Searching single layers for a target electron affinity

This search goes through 11 single layers looking for an electron affinity of 4.569 eV, within 0.040 eV. We run SCAN in VASP 6.6.1 on one candidate at a time. For the geometry, we relied on structures relaxed earlier with LDA.

For each candidate, the band gap is known from calculations done before. The values are:

```
candidate  band gap (eV)
Mo2SeS3            1.933
W3MoSe2S6          1.937
BiSbTe3            0.864
WMoSe4             1.712
W2SeS3             2.002
CrGeTe3            0.276
WMo3Se2S6          1.924
BiSbSe3            0.781
WMoS4              1.979
CrSnTe3            0.176
WMoTe4             1.317
```

In earlier results for single layers, those with a larger band gap have tended to show a smaller electron affinity, and we use that to choose the next candidate.

Our first calculation, for WMo3Se2S6, gives 3.955 eV. The result is below the target, so the next pick has a smaller band gap. That is BiSbTe3, with 0.864 eV, and it gives 4.291 eV. That is too low, so we moved to a crystal with a smaller band gap: CrGeTe3, at 0.276 eV. It gives 4.594 eV. So this is the crystal we were looking for, and the search ends after three runs.